Question: at which biaxial strain in the (001) plane does the density of HfGe3O8 (Cmmm) reach 7.116 g/cm³, within 0.020 g/cm³? I answer it with PBEsol calculations in Quantum ESPRESSO. I can only run the calculations at -3.6, -2.4, -1.2 and 0 %.

The first setting I try is −1.2 %. Result: 7.218 g/cm³.

The last result is too high, and stretching a crystal usually lowers its density. I therefore chose 0 % as the next setting. Result: 7.104 g/cm³.

Close enough to 7.116 g/cm³. I stop the search after two runs.